### Determination of the biaxial strain in the (001) plane at which Ba2RuSnO6 (P4/mmm) attains a given mean nearest-neighbour distance

Calculations with PBEsol in the unnamed code are used to determine the biaxial strain in the (001) plane at which the mean nearest-neighbour distance of Ba2RuSnO6 (P4/mmm) equals 2.1669 Å, within 0.0010 Å. Only a limited set of settings is available for the calculations, namely -1, -0.5, 0 and +1 %.

A first run is made at +1 %, and a value of 2.1822 Å is obtained. The next setting is fixed by the observation that stretching a crystal usually moves its atoms apart. As the present value is too high, the run is made at 0 %. It gives 2.1736 Å. Drawing a straight line through the two most recent results places the target at about -0.78 %. The calculation is carried out at -1 %, the setting closest to this, giving 2.1598 Å. A straight-line estimate from the last two runs gives approximately -0.49 %. The nearest possible setting, -0.5 %, is taken, and a value of 2.1676 Å results. Since this lies within the tolerance, no further run is needed.

A summary of all runs is given in the following table, arranged in the order in which they were made.

```
strain (%)  mean nearest-neighbour distance (Å)
1                                        2.1822
0                                        2.1736
-1                                       2.1598
-0.5                                     2.1676
```